# Value of thickness of a film with (0001) faces giving a required mean nearest-neighbour distance for La (P6_3/mmc)

For La (P6_3/mmc), the thickness of a film with (0001) faces is varied until the mean nearest-neighbour distance is 3.5582 Å within 0.0050 Å. All runs use PBE in Quantum ESPRESSO. The settings open to calculation are 6.1, 9.1, 15.2 and 21.2 Å, and no others.

A first run at 21.2 Å yields 3.6544 Å. The result of the first run, made at an end of the range, is too high. Only settings on one side are left, and 15.2 Å comes next, giving 3.6507 Å. Going further, to 9.1 Å, gives 3.6489 Å. The change was in the right direction but insufficient, so 6.1 Å is next: 3.5577 Å. This meets the target within the tolerance. The search ends after four runs.